This memo sets out a search for the share of Te replaced by Se giving CaTe (rock salt) a band gap of 1.564 eV within 0.030 eV, using PBEsol calculations in GPAW 26.7.0. Runs are limited to 0, 50, 75 and 100 %, and no intermediate settings are available.

A first calculation at 75 % yields 1.734 eV. The value is above the target. With only one point the direction is unknown, so we tried 100 %, which gives 1.902 eV.

The last two runs, joined by a straight line, point to about 50 %. The run at 50 %, the nearest available, gives 1.561 eV. The value falls within tolerance, which concludes the search after three runs.